Among 10 crystals of space group P-6m2, a crystal with an elastic constant C33 of 44.0 GPa, within 1.0 GPa, is sought. Each elastic constant C33 comes from an r2SCAN+rVV10 calculation in VASP, done one candidate after another.

The table below lists the formation energy of each candidate, taken from earlier calculations.

```
candidate  formation energy (eV/atom)
W3MoTe8                         -0.14
SiSnC2                           1.04
W3MoSe8                         -0.64
GeSiC2                           0.52
W3MoO8                          -2.09
B2PN                             0.07
WMoTe4                          -0.19
SiPbC2                           1.53
BP                              -0.08
W3MoS8                          -1.00
```

Guiding the choice here is a trend from earlier results for crystals of space group P-6m2, in which a higher formation energy mostly comes with a lower elastic constant C33.

First, W3MoSe8 is calculated, giving 47.9 GPa. Since the result is too high, WMoTe4 is chosen for its higher formation energy (-0.19 eV/atom). It gives 43.8 GPa. This is within the tolerance of the target, so this crystal is the one sought.